**Screening of crystals that contain aluminium by Debye temperature**

Among 11 crystals that contain aluminium, a crystal with a Debye temperature of 231.50 K, to within 20.00 K, was sought. Candidates were calculated one after another with PBEsol, using VASP. Values of the mean nearest-neighbour distance for each candidate were available from earlier calculations and are listed in the following table.

```
candidate    structure  mean nearest-neighbour distance (Å)
MgAl            P4/mmm                                2.975
Al3GaIn2Sb6       P3m1                                2.693
Al2B2P3N          Fmm2                                1.864
SrAlSn           P-6m2                                2.935
Al2InSb2As       I-4m2                                2.614
AlIn2Sb3          P3m1                                2.742
Sc5AlN6             Cm                                2.071
AlGa2InO6        P-3m1                                1.961
Al2GaP2N          Imm2                                2.165
Al3B2As3P2        Imm2                                2.222
Al3Sb2P          I-4m2                                2.540
```

Earlier results for crystals that contain aluminium showed that those with a larger mean nearest-neighbour distance mostly had a lower Debye temperature, and this guided the choice of candidates.

The search began with Al3Sb2P, which gave a Debye temperature of 328.21 K. To lower the result, a candidate with a larger mean nearest-neighbour distance was selected, namely Al3GaIn2Sb6 (2.693 Å). It gave 236.28 K. The value agreed with the target of 231.50 K, so this crystal was taken as the one sought.